Looking for the right longitudinal speed of sound among crystals of three elements

In this exercise, we search 10 crystals of three elements for one with a longitudinal speed of sound of 5.5 km/s, to within 0.1 km/s. Each candidate is calculated separately with PET-OMAD-S in UPET. Earlier calculations give the volume per atom of each candidate, listed in the table below.

```
candidate     structure  volume per atom (Å³)
La2InSi            Amm2                 28.22
SrCa4S5            R-3m                 23.15
Al3AsP2           P-3m1                 16.58
Mg6Bi3Sb             Cm                 27.08
AlBAs2              R3m                 18.17
MgAgSb     half-Heusler                 22.56
Sc2AsN               Cm                 18.92
K4I3Cl            Pm-3m                 40.31
Ta3MoSe6             R3                 19.49
Al3InSb4            R3m                 30.40
```

For crystals of three elements, a larger volume per atom mostly goes with a lower longitudinal speed of sound, according to earlier results. This helps us decide which candidate to try.

1. Our first run is for Mg6Bi3Sb, which gives 3.3 km/s.
2. Too low. Next is Al3AsP2, whose volume per atom is smaller, at 16.58 Å³. Its result is 6.6 km/s.
3. Fitting a straight line through the last two results, the target lies near a volume per atom of 20.08 Å³. So we try Ta3MoSe6, with a volume per atom of 19.49 Å³, and obtain 4.7 km/s.
4. Drawing a straight line through the last two points, we expect the target at a volume per atom of about 18.26 Å³. We pick AlBAs2, whose volume per atom of 18.17 Å³ is nearest, and get 5.9 km/s.
5. We need a lower result, which points to a larger volume per atom. Sc2AsN, with 18.92 Å³, gives 5.6 km/s.

We are within the tolerance now, so the search stops here with this crystal after five runs.